## A target lattice parameter c for HfTi3O8 (C222) and the pressure that yields it

The lattice parameter c of HfTi3O8 (C222) depends on the pressure. We look for the pressure that gives 5.381 Å, within 0.002 Å. For this we run PBEsol calculations in SIESTA 5.4.2. Settings in between cannot be run. The allowed settings are 0, 4, 8, 12 and 16 GPa.

We start at 0 GPa. The result is 5.402 Å. The last result was too high. The next step follows from the fact that pressure usually shortens the lattice parameters. We therefore try 4 GPa. The run gives 5.385 Å. The direction was right, but the step was too small. The next run is at 8 GPa. The result is 5.374 Å. No setting meets the tolerance. The neighbouring settings 4 GPa and 8 GPa bracket the target of 5.381 Å. The closest result comes from 4 GPa and is 5.385 Å. A straight line between the two results gives about 5.5 GPa for the target.